Using PBEsol in GPAW, we look for the biaxial strain in the (001) plane at which the volume per atom of AlF3 (ReO3 type) equals 11.726 Å³ to within 0.030 Å³. Keep in mind that calculations are available only at -3, -2, -1 and 0 %, so the answer has to be one of these settings.

A first run at -2 % gives 11.510 Å³.

So far the result is too low. Recall that stretching a crystal usually gives it more volume. Following that, we try -1 % next and obtain 11.715 Å³.

The result lies within the tolerance, and we are done.